The goal is a formation energy of -0.6066 eV/atom, within 0.1000 eV/atom, among 13 crystals that contain lanthanum. The candidates are calculated one by one with MACE-MPA-0 in MACE.

The table below collects the volume per atom for every candidate, taken from earlier calculations.

```
candidate,structure,volume per atom (Å³)
LaTaZn2N4,I-4m2,13.3
LaYAl2O6,P3m1,12.0
LaScAl2O6,R32,10.5
La6LuSc,Pmm2,34.5
La2ScAlO6,C2/m,12.3
La2MgCu,P4/mmm,27.4
KLaHfTiO6,F-43m,13.0
La3TiAl2O9,Cmmm,11.5
LaY3B4O12,R32,13.0
LaCeAu2Bi2Sb2,Pmm2,26.9
Sr2LaHfO6,Fm-3m,16.8
LaMo6Se8,R-3,21.5
SrLaAgTeO6,F-43m,14.6
```

Earlier results for crystals that contain lanthanum show that those with a larger volume per atom mostly have a higher formation energy, and this guides which candidate to try next.

Starting with LaScAl2O6, the formation energy is -3.3489 eV/atom. Below target. A candidate with a larger volume per atom is taken: LaCeAu2Bi2Sb2, volume per atom = 26.9 Å³, giving -0.6740 eV/atom. This crystal therefore fulfils the search, which ends after two runs.